# Target volume per atom of Al3Ga2InN6 (P3m1): scan over biaxial strain in the (10-10) plane

This search looked for the biaxial strain in the (10-10) plane at which Al3Ga2InN6 (P3m1) had a volume per atom of 11.48 Å³, within 0.02 Å³. All runs used PET-OMat-S+D3(BJ) in UPET. Runs could be carried out only at -2.4, -1.6, -0.8 and 0 %.

The first run, at −2.4 %, gave 11.23 Å³. Because stretching a crystal usually gives it more volume, a value that was too low pointed towards −1.6 %. The run at −1.6 % gave 11.35 Å³. A straight line through the last two runs reached the target at about −0.73 %. The nearest available setting was −0.8 %, which gave 11.48 Å³. With this result inside the tolerance, the search was complete after three runs.